### Setting the biaxial strain in the (10-10) plane to reach a chosen volume per atom in MgO (wurtzite)

We want to find the biaxial strain in the (10-10) plane at which the volume per atom of MgO (wurtzite) reaches 12.11 Å³, within 0.02 Å³. We answer this with calculations using PET-OMAD-S in UPET. The runs are limited to -2, -1, 0, +1 and +2 %.

We start at -1 %. The result is 11.78 Å³. The value so far is too low. We know that stretching a crystal usually gives it more volume. So the next run used +1 %. It gave 12.01 Å³. A linear estimate from the last two runs gives about +1.9 %. The closest setting we have is +2 %. The run there gives 12.12 Å³. So the target of 12.11 Å³ is met within the tolerance. It took three runs.